Goal for Al2SeS (P-6m2): find the biaxial strain in the (0001) plane at which its density reaches 2.90 g/cm³, within 0.01 g/cm³. We calculate this with PBE+D3(BJ) in VASP. The available settings are limited to 0, +0.75, +1.5 and +2.25 %, and the answer must be sought among these.

First run at +1.5 %: 2.93 g/cm³.

+2.25 % is the next setting to try, since the current value is too high and stretching a crystal usually lowers its density. It comes out at 2.90 g/cm³. That matches 2.90 g/cm³ within the tolerance. Search finished.